InS (single layer): adjusting strain along the line at right angles to a shortest lattice vector under uniaxial stress to reach a chosen electron affinity

At which strain along the line at right angles to a shortest lattice vector under uniaxial stress does InS (single layer) have an electron affinity of 4.41 eV, within 0.01 eV? We answer this question with HSE06@PBE calculations in GPAW 26.7.0. Before these calculations, we relax the crystal structures with PBE. Only the settings -1.5, -0.75, 0, +0.75 and +1.5 % are open to us for calculations.

We begin with a run at 0 %, which gives 4.45 eV. Because the result is too high and one run gives no direction, we add a run at −1.5 %, which yields 4.39 eV.

From a linear estimate based on the last two runs, we expect the target near −1.00 %. We run at −0.75 %, the closest available setting, and obtain 4.41 eV. The search stops here, with three runs in total, because this value matches 4.41 eV closely enough.